Using PBE in Quantum ESPRESSO, we searched for the pressure at which NbW (CsCl type) has a maximum zone-centre phonon frequency without LO shift of 235.15 cm⁻¹, within 1.00 cm⁻¹. Only 0, 4, 8 and 16 GPa are available as settings for the runs.

A first calculation at 0 GPa yields 227.85 cm⁻¹.

The first run, at one end of the range of settings, gave a value below the target. All remaining settings lay on one side of it. We therefore ran 4 GPa next, which gave 234.54 cm⁻¹.

This meets the target within the tolerance. The search required two runs.